This search goes through 12 crystals that contain hafnium one at a time, calculating the c-axis Drude plasma energy with PBEsol in the unnamed code, until one reaches 4.468 eV within 0.100 eV. From earlier calculations, the candidates have the following volumes per atom:

| candidate | volume per atom (Å³) |
|---|---|
| HfTaNbRu3 (P4mm) | 15.8 |
| Hf2InC (R3m) | 17.2 |
| HfWMoC2 (R3m) | 12.4 |
| Hf2TaC3 (P-3m1) | 11.7 |
| ZrHfSiN3 (I4mm) | 10.6 |
| ZrHfN2 (R3m) | 14.7 |
| ZrHfAsC (P3m1) | 15.8 |
| HfTaCu2 (P-6m2) | 15.7 |
| Hf2C (CdI2 type) | 16.1 |
| HfTiN2 (R-3m) | 10.4 |
| HfTiN2 (P-6m2) | 10.4 |
| HfTiSi (P4/nmm) | 16.7 |

Going by earlier results for crystals that contain hafnium, candidates with a larger volume per atom should mostly have a lower c-axis Drude plasma energy, so the choice is made on that basis.

First up is ZrHfAsC: its c-axis Drude plasma energy comes out at 2.574 eV. The result is below the target, so we moved to HfWMoC2, whose volume per atom is smaller at 12.4 Å³. It gives 4.999 eV. Above the target, hence a larger volume per atom: ZrHfN2, with 14.7 Å³, gives 5.172 eV. ZrHfN2 does not follow the rule of thumb: its result lies further from the target, so the volume per atom alone is not enough. We continued. Since the result is above the target, the next candidate has a larger volume per atom. The choice is HfTaCu2 (15.7 Å³), which gives 4.449 eV. So this is the one, and the search is complete after four runs.